## Target band gap in crystals of space group P2_1/c: candidate search

Target: a band gap of 2.226 eV, within 0.200 eV, among 11 crystals of space group P2_1/c. Candidates are calculated one at a time with mBJ in VASP. Geometry relaxation was done separately, with PBEsol.

Candidates and their known mean atomic mass:

| candidate | mean atomic mass (u) |
|---|---|
| ZrS2 | 51.78 |
| PbS2O5 | 43.91 |
| LuPO4 | 44.99 |
| ZrSe2 | 83.06 |
| Sn2Sb2O7 | 53.90 |
| Sn2As2O7 | 45.39 |
| ZrSiO4 | 30.55 |
| CsHSeO4 | 39.55 |
| ZrO2 | 41.07 |
| Sn2P2O7 | 37.40 |
| OsSbSe | 130.32 |

Among crystals of space group P2_1/c, a higher mean atomic mass mostly goes with a smaller band gap, according to earlier results. The search uses this. The first candidate is ZrSiO4, with a band gap of 3.744 eV. A candidate with a higher mean atomic mass should bring the value down. The next one is Sn2As2O7, whose mean atomic mass is 45.39 u, and it gives 3.052 eV. The last two results, joined by a straight line, place the target near a mean atomic mass of 63.10 u. Sn2Sb2O7, with 53.90 u, is closest of those left. Result: 2.309 eV. Sn2Sb2O7 meets the target of 2.226 eV with 2.309 eV, after three runs.